Among 10 films with (11-20) faces that contain tellurium, one with a work function of 4.834 eV (tolerance 0.020 eV) is sought. Each candidate is calculated in turn with PBE in VASP. Mean nearest-neighbour distance for each candidate, from earlier calculations:

| candidate | crystal structure | film | mean nearest-neighbour distance (Å) |
|---|---|---|---|
| GaInTe2(11-20) | R-3m | 6.4 Å | 2.8474 |
| MnNiTeSe(11-20) | P3m1 | 5.8 Å | 2.4369 |
| PtTeSe(11-20) | P3m1 | 7.8 Å | 2.5354 |
| AgSbTe2(11-20) | R-3m | 6.5 Å | 2.9224 |
| AgSnTeSe(11-20) | R3m | 4.2 Å | 2.6912 |
| MnFeTe2(11-20) | P-3m1 | 4.1 Å | 2.6722 |
| IrTe2(11-20) | CdI2 type | 9.8 Å | 2.6039 |
| Bi4Te3(11-20) | R-3m | 4.4 Å | 2.9992 |
| Fe2TeSe(11-20) | P-6m2 | 8.0 Å | 2.4853 |
| PdPtTe2(11-20) | R3m | 6.0 Å | 2.6167 |

Among films with (11-20) faces that contain tellurium, a larger mean nearest-neighbour distance has mostly gone with a smaller work function in earlier results, and the choice follows this.

The first candidate is MnNiTeSe(11-20), with a work function of 4.930 eV. To come down, the search turns to a larger mean nearest-neighbour distance: Fe2TeSe(11-20) (mean nearest-neighbour distance 2.4853 Å) yields 4.892 eV. A straight line through the last two results puts the target at a mean nearest-neighbour distance of about 2.5592 Å. Nearest among those left is PtTeSe(11-20) (2.5354 Å), which gives 4.923 eV. The rule of thumb fails for PtTeSe(11-20): its result is further from the target. Mean nearest-neighbour distance does not settle it, so the search continues. To come down, the search turns to a larger mean nearest-neighbour distance: IrTe2(11-20) (mean nearest-neighbour distance 2.6039 Å) yields 4.835 eV. This is the crystal sought. The search took four runs.